I looked for the biaxial strain in the (11-20) plane that brings the density of In5SbP4 (R3m) to 4.81 g/cm³, within 0.01 g/cm³, using PET-OMat-S in UPET 0.3.1 and trying one setting after another. I should add that I can only run the calculations at -2, -1, 0, +1 and +2 % and at nothing in between.

To begin with I tried -1 %, which gave 4.88 g/cm³. Since the value was too high and stretching a crystal usually lowers its density, the sensible next step was +1 %. It gave 4.75 g/cm³.

A linear estimate from the last two runs gives roughly +0.1 %, and since 0 % is the nearest available setting, I ran that and obtained 4.81 g/cm³. Since this lies within the tolerance, the search was complete after three runs.

The runs I mentioned are gathered in the following table, in the same order as I ran them.

```
strain (%)	density (g/cm³)
-1	4.88
1	4.75
0	4.81
```